One candidate at a time, HSE06@PBE calculations in GPAW 26.7.0 give the band gap of 11 crystals that contain aluminium until one reaches 4.355 eV, within 0.200 eV. Geometries were taken from r2SCAN relaxations done before these calculations. Already at hand is the mean atomic mass of every candidate:

| candidate | structure | mean atomic mass (u) |
|---|---|---|
| AlGa4As5 | Cm | 68 |
| Al4In2As3P3 | Cm | 55 |
| Al3GaCd2S8 | C2 | 45 |
| MgAlGaO4 | Imma | 26 |
| AlGa2SbAs2 | Imm2 | 73 |
| Al3InSe6 | Cm | 67 |
| Al6Sb2As3P | Pm | 55 |
| ZnAl2S4 | I-4 | 35 |
| AlGa4As5 | R3m | 68 |
| LaY5Al2O12 | Cm | 41 |
| AlInO3 | R3m | 38 |

For crystals that contain aluminium, a higher mean atomic mass has mostly come with a smaller band gap in earlier results, and the choice uses this. First up: MgAlGaO4. Result: 5.784 eV. To bring the value down, the next candidate has a higher mean atomic mass: AlInO3 (38 u). It returns 3.885 eV. The last two points suggest, on a straight line, a mean atomic mass of about 35 u. With 35 u, ZnAl2S4 is the closest remaining choice, giving 4.291 eV. The search ends here, after three runs. This crystal is the one sought.